A crystal with a mean nearest-neighbour distance of 1.59 Å, to within 0.02 Å, is to be found among 10 crystals of space group Cmmm that contain oxygen. Each candidate is calculated in turn with MACE-MPA-0 in MACE. The mean atomic mass of each candidate is already known and is listed below.

\begin{tabular}{lr}
\hline
candidate & mean atomic mass (u) \\
\hline
Ba3Ti2PbO9 & 57.3 \\
InSbS2O2 & 55.4 \\
ZnHgO2 & 74.5 \\
TiCO4 & 20.6 \\
MgSb2O6 & 40.4 \\
GeSnO4 & 42.6 \\
PbC3O8 & 30.9 \\
Nb2O5 & 38.0 \\
RhIr3O8 & 67.3 \\
IrSnO4 & 62.5 \\
\hline
\end{tabular}

A trend known from earlier results for crystals of space group Cmmm that contain oxygen was used: a higher mean atomic mass mostly goes with a larger mean nearest-neighbour distance.

First, RhIr3O8 is calculated, giving a mean nearest-neighbour distance of 1.98 Å. With the result too high, PbC3O8 is taken next, as its mean atomic mass of 30.9 u is lower. It gives 1.60 Å. The target of 1.59 Å is matched within the tolerance by this crystal, and the search was closed after two runs.